The aim is to identify, among 9 crystals of space group P-3m1, a crystal with a maximum atomic spin moment within 0.2 μB of 1.6 μB. The maximum atomic spin moment is obtained with LDA in CP2K 2026.2 for a single candidate at a time.

Previous calculations have established the volume per atom of all candidates. The values are collected in the table that follows.

| candidate | volume per atom (Å³) |
|---|---|
| Al2Co | 12.828 |
| TiAl2PbO6 | 10.838 |
| MnZnTe2 | 22.519 |
| VSnS4 | 18.753 |
| CrTe2 | 24.249 |
| FeTe2 | 22.367 |
| V2Ge2Te5 | 24.534 |
| MgMnTe2 | 24.485 |
| MnMoP2 | 12.876 |

The choice follows a trend seen in earlier results for crystals of space group P-3m1, in which a larger volume per atom mostly goes with a larger maximum atomic spin moment. The first calculation concerns MnZnTe2, and the result is 4.4 μB. Since the value is too high, Al2Co is calculated next, its volume per atom (12.828 Å³) being smaller. The result is 0.4 μB. The value lies below the target. The search therefore turns to VSnS4, whose volume per atom of 18.753 Å³ is larger, and obtains 1.3 μB. A straight line through the last two results places the target at a volume per atom of about 20.728 Å³. Of the remaining candidates, FeTe2 comes nearest (22.367 Å³), and it gives 1.4 μB. This value agrees with the target of 1.6 μB within the tolerance, so this crystal is the one sought.